Which biaxial strain in the (0001) plane gives WMoSiC (P3m1) a mean nearest-neighbour distance of 2.285 Å? We accept results within 0.001 Å. The calculations use GPAW with PBEsol. We can only run the calculation at -2, -1, 0, +1 and +2 %. No other settings are available.

The first run, at 0 %, gives 2.278 Å. From physics we know that stretching a crystal usually moves its atoms apart. The current value is too low, so we move to +2 %. The result is 2.292 Å.

By a straight line through the last two runs, the target lies near +1.0 %. The nearest setting is +1 %. It yields 2.285 Å. The value matches 2.285 Å within the tolerance, and no further run is needed.

The following table collects the runs described above. The first run made is at the top.

```
strain (%)  mean nearest-neighbour distance (Å)
0                                         2.278
2                                         2.292
1                                         2.285
```